The target is a lattice parameter c of 6.852 Å ± 0.005 Å for AlAgS2 (P3m1). The share of S replaced by Te is varied, and each setting is evaluated with r2SCAN in the unnamed code. Runs can be carried out at 0, 2.78, 5.56 and 12.5 % and at no other settings.

Starting at 12.5 % gave 6.951 Å.

The first run was made at the extreme end of the available settings, and its result was too high. Only settings on one side therefore remain, and 2.78 % was taken next. It gave 6.876 Å.

Since the target was approached but not reached, the setting was taken further to 0 %, where 6.852 Å was obtained.

This is within the tolerance of the target, and the search was ended after three runs.